The aim is the biaxial strain in the (110) plane at which the volume per atom of ZrSiO4 (I4_1/amd) comes to 11.030 Å³, within 0.020 Å³. The runs use PBEsol in the unnamed plane-wave code. Only the settings 0, +1.5, +3 and +4.5 % can be computed.

The first run, at 0 %, gives 10.902 Å³. The current value is too low, and stretching a crystal usually gives it more volume. This points to +1.5 % as the next setting. It gives 11.030 Å³. This matches the target within the tolerance. The search ends here, after two runs.